# Adjusting share of N replaced by B to reach a specified lattice parameter a in Sr2N (R-3m)

For Sr2N (R-3m), the share of N replaced by B is varied until the lattice parameter a comes to 3.8607 Å, within 0.0060 Å. The calculations use MACE-MPA-0 in MACE 0.3.16. The choice of setting is restricted to 0, 8.33, 14.29 and 25 %.

A first calculation at 14.29 % yields 3.8969 Å. Since one run cannot show the direction, and the value is above the target, the next run is at 8.33 %. It yields 3.8744 Å. Not yet far enough. The search continues to 0 %, where the result is 3.8439 Å. Result: no setting within tolerance. Best available is 8.33 % at 3.8744 Å. The target of 3.8607 Å falls between 0 % and 8.33 %, and a linear fit between them gives about 4.6 %.

All runs described above are listed below in the order in which they were made.

```
share replaced (%),a (Å)
14.29,3.8969
8.33,3.8744
0,3.8439
```